## A target maximum zone-centre phonon frequency without LO shift among crystals of space group I4_1/amd

To find a crystal with a maximum zone-centre phonon frequency without LO shift of 358 cm⁻¹, within 30 cm⁻¹, among 10 crystals of space group I4_1/amd, we calculate the maximum zone-centre phonon frequency without LO shift of the candidates one by one, with HSE06 in the unnamed code. We already know the mean atomic mass of all candidates, as follows.

```
candidate  mean atomic mass (u)
LaGe2                     94.72
LaGa2                     92.79
Sn                       118.71
LaSi2                     65.03
LuVO4                     48.32
BaCu2O2                   59.28
HfSiO4                    45.10
SrAg2S2                   73.50
ZrSiO4                    30.55
Ti2N                      36.58
```

In earlier results for crystals of space group I4_1/amd, the mean atomic mass and the maximum zone-centre phonon frequency without LO shift mostly move in opposite directions: a higher mean atomic mass tends to come with a lower maximum zone-centre phonon frequency without LO shift. This informs which candidate we take.

Our first choice is ZrSiO4. The result is 1019 cm⁻¹. Since the value is too high, we pick a candidate with a higher mean atomic mass. That is LaGa2, at 92.79 u, which yields 239 cm⁻¹. Treating the last two results as lying on a straight line, we expect the target near a mean atomic mass of 83.29 u. We take SrAg2S2, whose mean atomic mass of 73.50 u is closest, and get 339 cm⁻¹. This crystal satisfies the requirement, and we can stop after three runs.